The question is which of the 14 crystals of the WC type reaches a maximum zone-centre phonon frequency without LO shift of 216.38 cm⁻¹ within 10.00 cm⁻¹. Each candidate gets its own calculation with MACE-MPA-0 in MACE.

For each candidate, the bulk modulus is already known from earlier calculations. The values follow.

| candidate | bulk modulus (GPa) |
|---|---|
| ErLu | 54 |
| MoC | 366 |
| AgMo | 152 |
| CuIr | 244 |
| WP | 312 |
| CrC | 291 |
| CuRh | 187 |
| NbP | 200 |
| HfS | 164 |
| CoCu | 162 |
| TaC | 301 |
| WC | 496 |
| NiPd | 168 |
| CoAg | 135 |

The candidates are crystals of the WC type. In earlier results for such crystals, a higher bulk modulus mostly went with a higher maximum zone-centre phonon frequency without LO shift. This rule guides the search. WC goes first and gives 614.04 cm⁻¹. This is above the target. A candidate with a lower bulk modulus is needed, and CuRh (187 GPa) is chosen. It gives 224.28 cm⁻¹. This crystal meets the target of 216.38 cm⁻¹. The search stops here.